The task is to bring the ionisation energy of ScInSe2 (R3m) to 5.22 eV, within 0.02 eV, by changing the thickness of a film with (11-20) faces. Each run is a HISS+SOC calculation in the unnamed code. We did not relax the structures again. They had been relaxed with HSE06 before. Only a fixed set of settings can be used. These are 3.8, 5.7, 7.6 and 9.6 Å.

The first run, at 9.6 Å, gives 5.15 eV.

The first run used the setting at one end of the range, and its result was too low. Only settings on one side remain. The next run uses 7.6 Å and gives 5.21 eV.

This is close enough to 5.22 eV. The search ends after two runs.